### Tuning the ionisation energy of C (diamond) by thickness of a hydrogen-capped film with (110) faces

At which thickness of a hydrogen-capped film with (110) faces does C (diamond) have an ionisation energy of 4.46 eV, within 0.05 eV? This is determined with HSE06@PBE calculations in GPAW 26.7.0. Crystal structures were relaxed beforehand with r2SCAN. Permitted settings for the runs are 3.8, 8.8, 13.8 and 18.9 Å. Intermediate values are not available.

Starting at 18.9 Å gives 3.49 eV. The opening run at the end of the available range fell short of the target. With one side excluded, 8.8 Å is tried next. It gives 3.66 eV.

Not far enough yet. A run further on, at 3.8 Å, gives 4.48 eV. The target is met within the tolerance, which ends the search.